## Selecting from gold-doped crystals a crystal with a chosen change in volume per atom

The task is to find which of 12 gold-doped crystals has a change in volume per atom of -0.584 %, within 0.100 %. The change in volume per atom is calculated with r2SCAN+D3(BJ) in the unnamed plane-wave code, one candidate at a time.

We begin from the distance to the site's neighbours of the candidates, available from earlier calculations and listed below.

| candidate | crystal structure | defect | mean distance to neighbours (Å) |
|---|---|---|---|
| MgGeO3 | R-3 | Au-doped, cell of 40 atoms | 2.268 |
| Cd3Hg3Te4Se2 | Cm | Au-doped, cell of 24 atoms | 2.695 |
| SiC | wurtzite | Au-doped, cell of 72 atoms | 2.121 |
| TiSe2 | CdI2 type | Au-doped, cell of 27 atoms | 2.619 |
| BeCdHgSe3 | P3m1 | Au-doped, cell of 24 atoms | 2.562 |
| GaSe | P-6m2 | Au-doped, cell of 32 atoms | 2.492 |
| HgS | zinc blende | Au-doped, cell of 54 atoms | 2.460 |
| CuSbS2 | Pnma | Au-doped, cell of 32 atoms | 2.477 |
| GaN | wurtzite | Au-doped, cell of 36 atoms | 2.167 |
| ZrO2 | P2_1/c | Au-doped, cell of 24 atoms | 2.218 |
| ZnCdSi2As4 | I-4 | Au-doped, cell of 64 atoms | 2.524 |
| ZnGa2S4 | P-42m | Au-doped, cell of 28 atoms | 2.439 |

Earlier results for gold-doped crystals show that those with a larger distance to the site's neighbours mostly have a smaller change in volume per atom. This guides the choice of the next candidate.

We begin with Au-doped GaN and obtain 1.936 %. Since the value is too high, the next candidate is Au-doped GaSe, with a larger distance to the site's neighbours of 2.492 Å. Its result is -0.533 %. This crystal is therefore the one we were looking for.